The aim is a density of 6.010 g/cm³ (tolerance 0.020 g/cm³) for LaNb2AgO7 (I-4m2), to be reached by adjusting the pressure. All runs are carried out with VASP at the PBEsol level. No settings other than 0, 2.5, 5, 7.5 and 10 GPa are available for runs.

The search is begun at 10 GPa, where 6.189 g/cm³ is found. Because pressure raises the density, a value that is too high indicates on which side the search should continue. Accordingly, 7.5 GPa is tried next, and 6.077 g/cm³ is obtained. From a straight line through the two latest points, the target is expected at about 6.0 GPa. A run at 5 GPa, the nearest possible setting, gives 5.961 g/cm³. Between the neighbouring settings 5 GPa and 7.5 GPa no further setting is available, and the target of 6.010 g/cm³ falls between their results. Neither result is within the tolerance. The best approximation is 5.961 g/cm³, obtained at 5 GPa. By interpolation along a straight line, the target would be reached at about 6.1 GPa.